The task is to find a crystal with a longitudinal speed of sound of 4.927 km/s, within 0.100 km/s. There are 11 crystals of space group P2_1/m to choose from. We calculate them one by one with PET-OMat-S in UPET. The mean nearest-neighbour distance of every candidate is known from earlier calculations. Here they are.

| candidate | mean nearest-neighbour distance (Å) |
|---|---|
| Ta4CN | 2.19 |
| Pd2SiGe | 2.48 |
| Pt2SiGe | 2.46 |
| Ru2SiGe | 2.46 |
| PdPtSi2 | 2.44 |
| YSc2N3 | 2.27 |
| Ni6MoSn | 2.51 |
| Y2TiCuO6 | 2.02 |
| Nb2CrMoN2 | 2.12 |
| Ni2SiGe | 2.32 |
| HfTaSiGe | 2.60 |

Earlier results for crystals of space group P2_1/m show a pattern. Those with a larger mean nearest-neighbour distance mostly have a lower longitudinal speed of sound. We use this to choose the next candidate.

The first candidate is Ni2SiGe. Its longitudinal speed of sound comes out as 5.591 km/s.

Too high. We need a larger mean nearest-neighbour distance, so we take PdPtSi2 (2.44 Å). It gives 4.994 km/s.

The result is close enough to 4.927 km/s, and the search stops here.